# Searching among crystals that contain germanium for a target band gap

The search covers 11 crystals that contain germanium, looking for a band gap of 1.55 eV within 0.10 eV. I calculated the band gap for one candidate at a time, with PBE in GPAW 26.7.0. The structures were not relaxed with the same method. That step had been done with PBEsol beforehand.

The mean atomic mass of every candidate was known beforehand. Here it is:

```
candidate,mean atomic mass (u)
PtGe3Te2Se2 (C2/m),103
Ga2SiGeO7 (Cm),32
SnGeSiC (P3m1),58
Na2ZnGeO4 (C222_1),31
Na4GeO3 (Cc),27
Ge2SnTe2Se (P3m1),100
HfSi2GeO8 (I-4m2),36
Si4GeC (P-1),33
HfTiSi2Ge2 (C2),71
HfSi2GeO8 (C222),36
Si6GeC (Pm),32
```

The choice is guided by earlier results for crystals that contain germanium: in those, a higher mean atomic mass mostly came with a smaller band gap.

1. The first candidate is Ge2SnTe2Se, and its band gap comes out at 0.37 eV.
2. That is too low, so the next candidate should have a lower mean atomic mass: HfTiSi2Ge2, with a mean atomic mass of 71 u. It gives 0.00 eV.
3. This time the rule of thumb failed: HfTiSi2Ge2 ended up further from the target. Clearly there is more to it than the mean atomic mass, but the search continues. Since the value falls short, the next candidate is HfSi2GeO8 (I-4m2), whose mean atomic mass of 36 u is lower. The result is 1.61 eV.

This crystal is the answer, since its result is within the tolerance of the target.